Using r2SCAN in GPAW, we search for the pressure that brings the minimum direct gap of PbSe (rock salt) to 0.43 eV, accepting any result within 0.02 eV. The calculations can be done at 0, 1, 2 and 4 GPa and at no other settings.

A first run at 2 GPa yields 0.48 eV.

This is too high. A single run says nothing about which way the value moves, so we tried 4 GPa as well and got 0.37 eV. We stopped here with no setting inside the tolerance. The results for 2 GPa and 4 GPa, two neighbouring settings, lie on either side of 0.43 eV. The closest is 2 GPa with 0.48 eV, and a straight line between the two points reaches the target near 2.9 GPa.